## Choice of pressure for a required band gap in AlGaIn2O6 (R3)

Task: find the pressure at which the band gap of AlGaIn2O6 (R3) reaches 3.917 eV, within 0.020 eV. Calculations use HSE06@PBE in GPAW 26.7.0. The input structures had already been relaxed using PBEsol. We can run at 0, 2, 4, 6 and 8 GPa and at no other setting.

Start at 0 GPa. Result: 3.752 eV.

Run one was made at an extreme setting and came out too low. That leaves settings on one side only. 2 GPa is next, with a result of 3.839 eV.

A straight line through the last two runs reaches the target at about 3.8 GPa. The nearest available setting is 4 GPa. It gives 3.922 eV.

The target was 3.917 eV. This result is within the tolerance, so the search stops.